### Selecting one of the crystals that contain barium by its band gap

Among 12 crystals that contain barium, we look for a band gap of 3.791 eV. A deviation of up to 0.100 eV is accepted. Candidates are calculated one by one with RS-DDH, using VASP 6.6.1. The structures used here come from an earlier relaxation with r2SCAN.

The mean atomic mass is already known for each candidate. The table lists it.

| candidate | structure | mean atomic mass (u) |
|---|---|---|
| Ba2GeO4 | I4/mmm | 59 |
| Ba3PtO4 | I4/mmm | 84 |
| BaTiO3 | Amm2 | 47 |
| Ba2HfTiO6 | P4/mmm | 60 |
| Ba2ZrO4 | I4/mmm | 61 |
| Ba2CuAgO3 | Cm | 71 |
| Ba2PbO4 | I4/mmm | 78 |
| BaSrTe2 | R-3m | 120 |
| Ba2Cu2O3 | C2/m | 64 |
| Ba2HfO4 | I4/mmm | 74 |
| Ba3PdO4 | I4/mmm | 73 |
| Ba2Ag2O3 | C2/m | 77 |

Among crystals that contain barium, earlier results link mean atomic mass and band gap: those with a higher mean atomic mass mostly have a smaller band gap. This helps us pick.

The search begins with Ba2ZrO4, which gives 5.306 eV. Too high. We move to a higher mean atomic mass and pick Ba3PtO4, whose mean atomic mass is 84 u. This gives 3.318 eV. A straight line through the last two results reaches the target at a mean atomic mass near 79 u. The closest candidate still left is Ba2PbO4 (78 u), which gives 2.897 eV. For Ba2PbO4, the value moved the wrong way. The mean atomic mass alone does not decide the result. We continue. Since the result is too low, we choose a crystal with a lower mean atomic mass. This is Ba2Cu2O3, at 64 u. Its result is 4.216 eV. From a straight line through the two most recent points, a mean atomic mass of about 69 u is expected to meet the target. Among those left, Ba2CuAgO3 (71 u) is nearest, and its result is 3.849 eV. This crystal meets the target of 3.791 eV. The search ends after five runs.